## Pressure and the density of ZrSnSe4 (Cmmm)

At which pressure does the density of ZrSnSe4 (Cmmm) reach 5.501 g/cm³, within 0.020 g/cm³? This is answered by calculations with r2SCAN in VASP 6.6.1. Only the settings 0, 1.5, 3, 4.5 and 6 GPa can be computed.

The search starts at 0 GPa. The result there is 5.372 g/cm³. The value so far is too low. Since pressure raises the density, the next setting is 1.5 GPa, which gives 5.497 g/cm³. This is within the tolerance, so the search ends.